### Finding the biaxial strain in the (0001) plane that gives AlAgS2 (P3m1) a chosen density

Our task is to find the biaxial strain in the (0001) plane at which AlAgS2 (P3m1) has a density of 4.53 g/cm³, within 0.02 g/cm³. Calculations with PBEsol, run in VASP, will answer it. Only the settings -3, -1.5, 0, +1.5 and +3 % are open to calculation, and no values in between can be tried.

Starting at 0 %, we find 4.62 g/cm³.

So far the value is too high. Physics gives a clear hint here: stretching a crystal usually lowers its density. Following that hint, we move to +3 % and obtain 4.44 g/cm³.

The last two points, joined by a straight line, reach the target at about +1.5 %. At +1.5 %, the nearest setting, the result is 4.53 g/cm³.

The search is finished, since this value is close enough to 4.53 g/cm³. It took three runs.

The following table summarizes each run described so far, keeping the order in which they were made.

```
strain (%)	density (g/cm³)
0	4.62
3	4.44
1.5	4.53
```